## Selecting from crystals of space group Fm-3m by formation energy

Which of 13 crystals of space group Fm-3m has a formation energy of −3.0987 eV/atom, to within 0.1000 eV/atom? We calculate the formation energy with PBE in CP2K 2026.2, one candidate at a time.

Earlier calculations give the following values of volume per atom for the candidates.

```json
[
  {"candidate": "Ca6SnPbO2", "volume per atom (Å³)": 23.390},
  {"candidate": "Cs2PbCl6", "volume per atom (Å³)": 35.197},
  {"candidate": "Li6CdCl8", "volume per atom (Å³)": 19.235},
  {"candidate": "NiW3", "volume per atom (Å³)": 14.918},
  {"candidate": "Hf3Sn", "volume per atom (Å³)": 21.899},
  {"candidate": "ScPb2BiO6", "volume per atom (Å³)": 14.817},
  {"candidate": "Sr2NbGaO6", "volume per atom (Å³)": 12.822},
  {"candidate": "Ba2TiRuO6", "volume per atom (Å³)": 13.254},
  {"candidate": "Ba2ZrNbO6", "volume per atom (Å³)": 14.779},
  {"candidate": "Cs2RbLaCl6", "volume per atom (Å³)": 41.795},
  {"candidate": "Sr2ZrTiO6", "volume per atom (Å³)": 13.438},
  {"candidate": "KHf2BiO6", "volume per atom (Å³)": 13.898},
  {"candidate": "K3ScI6", "volume per atom (Å³)": 48.283}
]
```

The choice is guided by what earlier results show for crystals of space group Fm-3m, namely that a larger volume per atom mostly comes with a higher formation energy.

For the first candidate, Sr2ZrTiO6, the calculation gives −3.2055 eV/atom.

Since this falls short, we choose a candidate with a larger volume per atom, namely Ba2ZrNbO6 (14.779 Å³). Its result is −3.0452 eV/atom.

This result is within the tolerance of the target value, so the search stops, having needed two runs.